# Finding the biaxial strain in the (0001) plane that gives LiInTe2 (R3m) a chosen volume per atom

For LiInTe2 (R3m), we search for the biaxial strain in the (0001) plane at which the volume per atom equals 32.4 Å³ within 0.1 Å³. All runs use PET-OMat-S+D3(BJ) in UPET. Only -1, 0, +1 and +2 % are available as settings for the runs.

At 0 %, the first calculation yields 31.7 Å³. We know that stretching a crystal usually gives it more volume. With the current value too low, this points to +1 %, which yields 32.1 Å³.

The linear estimate from the last two runs points to about +1.7 %. We run at +2 %, the closest available setting, and obtain 32.4 Å³. We accept this result, since it falls within the tolerance around the target 32.4 Å³. The search ends after three runs.